**Picking a crystal with a given Debye temperature from crystals that contain gallium**

Goal: among 10 crystals that contain gallium, find one whose Debye temperature is 282.75 K, allowing 10.00 K either way. We run MACE-MPA-0 in MACE for one candidate at a time.

Known mean atomic mass of the candidates:

| candidate | mean atomic mass (u) |
|---|---|
| Mn2GaCo4Si (R-3m) | 55 |
| GaIn2AsP2 (Imm2) | 73 |
| Ga4Sb2AsP (Pm) | 79 |
| NaLi2Ga3Se3S3 (P31m) | 48 |
| LuScGa2O6 (P-3m1) | 46 |
| GaAlAs2 (P-4m2) | 62 |
| GaIn2P3 (P3m1) | 65 |
| AlGa3P2N2 (Cm) | 41 |
| ScGa3O6 (P-3m1) | 35 |
| ScGa11Ge6O30 (P1) | 36 |

To choose among the candidates, we lean on earlier results for crystals that contain gallium. In those, a higher mean atomic mass mostly came with a lower Debye temperature.

1. The first candidate, ScGa3O6, gives 565.93 K.
2. That is too high, so we pick a crystal with a higher mean atomic mass next: GaIn2AsP2, whose mean atomic mass is 73 u. It gives 282.08 K.

So this crystal matches within the tolerance, and the search stops here.